Suppose we need a crystal with a band gap of 0.80 eV, within 0.06 eV, and we have 13 crystals that contain selenium to choose from. The band gap is calculated with PBE+D3(BJ) in SIESTA, one candidate at a time.

The volume per atom of each candidate is already known from earlier calculations, and the table below lists it.

\begin{tabular}{lr}
\hline
candidate & volume per atom (Å³) \\
\hline
ZnGa2Se4 (I-42m) & 24.1 \\
HgSe (wurtzite) & 29.9 \\
ZnGa2Se4 (Ama2) & 24.2 \\
Zn4SeS3 (P3m1) & 20.1 \\
Cd6Te3Se2S (Cm) & 31.4 \\
Ga2SeS (R3m) & 23.3 \\
AlCuSe2 (I-42d) & 21.9 \\
AlGaIn2Se6 (P-6m2) & 25.0 \\
ZnGa2Se4 (I-4) & 24.2 \\
Ga2TeSe (P-3m1) & 27.8 \\
La4MgHgSe8 (I-4) & 25.7 \\
Cd3TeSeS (Cm) & 29.6 \\
CdHg4Se5 (I-4m2) & 29.6 \\
\hline
\end{tabular}

For crystals that contain selenium, earlier results suggest that a larger volume per atom usually goes together with a smaller band gap. This gives us a useful hint about which candidate to try next.

To get started, we calculate Ga2TeSe and obtain 0.37 eV.

This is too low, so we next try a crystal with a smaller volume per atom: AlGaIn2Se6, whose volume per atom is 25.0 Å³. It gives 0.00 eV.

Contrary to the rule, AlGaIn2Se6 takes us further from the target. Clearly the volume per atom alone does not decide the outcome, so we carry on. To bring the value up toward the target, we pick a crystal with a smaller volume per atom, namely Zn4SeS3 with 20.1 Å³. It yields 1.85 eV.

Estimate by straight line: volume per atom ≈ 22.9 Å³. Next Ga2SeS (23.3 Å³): 1.09 eV.

To bring the value down toward the target, we pick a crystal with a larger volume per atom, namely ZnGa2Se4 (Ama2) with 24.2 Å³. It yields 0.82 eV.

That is close enough to 0.80 eV, which makes this crystal the one we wanted. We needed five runs to find it.